To establish the pressure at which the density of TaAgW3 (Cm) equaled 16.98 g/cm³ to within 0.03 g/cm³, a series of EAM calculations was run in LAMMPS 22 Jul 2025. Only the settings 0, 2.5, 5 and 7.5 GPa were available for the calculations.

At 0 GPa, the initial run resulted in 16.47 g/cm³. The value obtained so far was too low. Since pressure raises the density, the search moved to 5 GPa, which gave 16.83 g/cm³. A linear estimate based on the last two runs gave about 7.1 GPa, and the next calculation was made at the nearest setting, 7.5 GPa. It gave 17.00 g/cm³. With this value within the tolerance, the search ended.

The runs described above were made in the order shown below.

| pressure (GPa) | density (g/cm³) |
|---|---|
| 0 | 16.47 |
| 5 | 16.83 |
| 7.5 | 17.00 |